Sought: which of 10 point defects in crystals that contain hydrogen has a change in volume per atom of 6.421 %, within 0.300 %. The change in volume per atom is calculated with MACE-MPA-0+D3(BJ) in MACE 0.3.16, one candidate at a time.

Earlier calculations give the following values of distance to the site's neighbours for the candidates.

| candidate | crystal structure | defect | mean distance to neighbours (Å) |
|---|---|---|---|
| GaHO2 | Pnma | 25% Pb | 2.34 |
| Ga3P3H2 | R3m | As-doped, cell of 32 atoms | 1.52 |
| CdH2O2 | P-3m1 | Bi-doped, cell of 45 atoms | 2.39 |
| AlGaH6 | Imma | Hg-doped, cell of 32 atoms | 1.92 |
| InHO2 | Pmn2_1 | Zr-doped, cell of 32 atoms | 2.15 |
| KB3H3 | Fm-3m | Sr-doped, cell of 56 atoms | 3.01 |
| SrH4O3 | Pmc2_1 | Y-doped, cell of 32 atoms | 2.77 |
| CsCaH3 | R-3m | Na-doped, −1% biaxial strain in the (111) plane, cell of 35 atoms | 2.32 |
| RbMgH3 | cubic perovskite | Ba-doped, cell of 40 atoms | 2.78 |
| ScHO2 | Cmc2_1 | 12.5% N | 1.04 |

Among point defects in crystals that contain hydrogen, a larger distance to the site's neighbours has mostly gone with a smaller change in volume per atom in earlier results. The choice is guided by this.

1. Sr-doped KB3H3 is calculated first. Its change in volume per atom comes out as -1.689 %.
2. The value lies below the target. A smaller distance to the site's neighbours is therefore sought, and Hg-doped AlGaH6, at 1.92 Å, gives 6.386 %.

With this, a crystal matching the target of 6.421 % is identified. The search ends here.